Target: a density of 4.7 g/cm³ ± 0.2 g/cm³, among 16 crystals of space group Cmcm. Each density is calculated individually with optB88-vdW in CP2K.

The table below lists the known mean atomic mass for every candidate.

| candidate | mean atomic mass (u) |
|---|---|
| CuBiSCl2 | 75.10 |
| CsLuCdSe3 | 109.53 |
| CsLuCdS3 | 86.08 |
| CuBiSeCl2 | 84.48 |
| Ti2TeSeC | 62.86 |
| AuPdSi2 | 89.89 |
| Au2PbSb2 | 168.93 |
| Al2Ru | 51.68 |
| HgPdSi2 | 90.80 |
| NaPdSi2 | 46.40 |
| SrSi | 57.85 |
| MoO3 | 35.99 |
| BaSi | 82.71 |
| TiGe2 | 64.38 |
| CuBiTeCl2 | 94.21 |
| NaBF4 | 18.30 |

Previous results for crystals of space group Cmcm show mean atomic mass and density rising together in most cases, with a higher mean atomic mass usually paired with a higher density. This guides the selection.

We start with CuBiSCl2. Its density comes out as 5.6 g/cm³.

Too high. The next candidate, Ti2TeSeC, has a lower mean atomic mass of 62.86 u and gives 4.8 g/cm³.

This is the crystal the search was looking for.